Finding a crystal with a given Debye temperature among crystals of three elements

The task is to find which of 14 crystals of three elements has a Debye temperature of 334.1 K, give or take 9.0 K. Each candidate is calculated in turn with MACE-MPA-0, using MACE 0.3.16. The starting point is the mean nearest-neighbour distance of each candidate, which earlier calculations have already supplied:

```
candidate              mean nearest-neighbour distance (Å)
NbAlCo2 (P4/mmm)                                     2.527
ScNi4Pt (Cmmm)                                       2.471
Mn6TeSe5 (R32)                                       2.680
MgNi2Ge (Heusler)                                    2.567
Ta2SiC (P4/mmm)                                      2.390
TaNbMo2 (Cmm2)                                       2.724
CoAgSn8 (C222)                                       2.719
PdMoSi (half-Heusler)                                2.519
MgGeS3 (R-3)                                         2.422
SnSiO4 (Cmmm)                                        1.853
Al2GaAs3 (Cm)                                        2.476
AlCuPt (P3m1)                                        2.545
CaZrSi2 (Amm2)                                       2.642
HfTaB2 (P4/mmm)                                      2.357
```

Earlier results for crystals of three elements show that those with a larger mean nearest-neighbour distance mostly have a lower Debye temperature. This trend guides the choice among the candidates.

Starting with AlCuPt, we find a Debye temperature of 288.8 K.

Too low, so we move to a smaller mean nearest-neighbour distance. The choice is ScNi4Pt, whose mean nearest-neighbour distance is 2.471 Å, and its result is 387.3 K.

A straight line through the last two results puts the target at a mean nearest-neighbour distance of about 2.511 Å. Of the candidates left, PdMoSi comes nearest (2.519 Å), and it gives 322.5 K.

Since the value falls short, the search moves to Al2GaAs3, whose mean nearest-neighbour distance of 2.476 Å is smaller. It gives 337.4 K.

The value now falls within the accepted range around the target, so this is the crystal the search was after.